### Locating a wanted volume per atom among crystals that contain magnesium

This entry searches 11 crystals that contain magnesium for a volume per atom of 21.24 Å³ within 0.60 Å³, calculating one candidate at a time by PBE in VASP.

Known beforehand is the mean atomic mass of each candidate. It is listed here.

\begin{tabular}{lrr}
\hline
candidate & structure & mean atomic mass (u) \\
\hline
MgCdS2 & P3m1 & 50.2 \\
MgHgS2 & R3m & 72.3 \\
MgCoO2 & Pmmm & 28.8 \\
Mg3CdTe2Se2 & Cmm2 & 74.8 \\
MgCr4FeO8 & Imm2 & 29.7 \\
MgS2 & P6\_3/mmc & 29.5 \\
Mg2Ge & antifluorite & 40.4 \\
MgCO3 & Pnma & 16.9 \\
MgI2O6 & P2\_1 & 41.6 \\
MgRuO3 & C2/c & 34.7 \\
Ho2Mg17Co4 & I-42m & 42.6 \\
\hline
\end{tabular}

Among crystals that contain magnesium, a higher mean atomic mass has mostly gone with a larger volume per atom in earlier results. I let this guide which candidate to try.

A first calculation, for MgCdS2, gives a volume per atom of 24.56 Å³.

Too high. I therefore pick MgI2O6, whose mean atomic mass is lower at 41.6 u, and obtain 15.75 Å³.

The linear estimate through the last two points is a mean atomic mass of 47.0 u. The nearest candidate still open is Ho2Mg17Co4, with 42.6 u. The result is 20.81 Å³.

This crystal meets the target of 21.24 Å³, so the search ends here.